## Share of In replaced by Ga as a means of fixing the mean nearest-neighbour distance of Y2Sc2In3N7 (Imm2)

This experiment determines, with PBEsol in VASP 6.6.1, the share of In replaced by Ga at which Y2Sc2In3N7 (Imm2) has a mean nearest-neighbour distance within 0.007 Å of 2.166 Å. Calculations can be carried out at the following settings only: 0, 33.3, 66.7 and 100 %.

The first run is made at 0 % and gives 2.297 Å.

The first run used an end setting of the range and its result was too high, so only settings on one side remain. The next is 66.7 %, which gives 2.200 Å.

The last two runs, joined by a straight line, place the target at about 90 %. At 100 %, the nearest setting available, the result is 2.167 Å.

The value is within the tolerance, which ends the search after three runs.